This experiment determines, with PET-OMat-S in UPET, the biaxial strain in the (0001) plane at which MgZnO2 (P3m1) has a volume per atom within 0.02 Å³ of 12.57 Å³. The protocol allows calculations at -1.5, 0, +1.5 and +3 % and at no intermediate or further settings.

At 0 % the first result is 12.31 Å³. At this stage the result is too low, and stretching a crystal usually gives it more volume. Setting +3 % is therefore run next. It gives 12.56 Å³. The value is within the tolerance, which ends the search after two runs.